A screen of crystals of two elements by transverse speed of sound

Which of 10 crystals of two elements has a transverse speed of sound of 4.227 km/s, within 0.100 km/s? The transverse speed of sound is calculated with PET-OMat-S+D3(BJ) in UPET 0.3.1, one candidate at a time.

Earlier calculations give the mean nearest-neighbour distance for every candidate, as listed below.

| candidate | structure | mean nearest-neighbour distance (Å) |
|---|---|---|
| MgTe2 | Pa-3 | 2.8221 |
| CdS | zinc blende | 2.5388 |
| CsF | zinc blende | 2.8535 |
| HgS | zinc blende | 2.5636 |
| ZnS | zinc blende | 2.3295 |
| GaN | zinc blende | 1.9556 |
| Li2S | antifluorite | 2.4075 |
| CsF | rock salt | 3.0244 |
| InN | zinc blende | 2.1715 |
| BP | zinc blende | 1.9494 |

Earlier data on crystals of two elements show a tendency that helps here. Those with a larger mean nearest-neighbour distance mostly have a lower transverse speed of sound, and the next candidate is chosen accordingly.

The first calculation, for ZnS, gives a transverse speed of sound of 2.822 km/s. The result falls short, and the next choice is GaN, whose mean nearest-neighbour distance of 1.9556 Å is smaller. It yields 4.218 km/s. The search ends with this crystal, after two runs.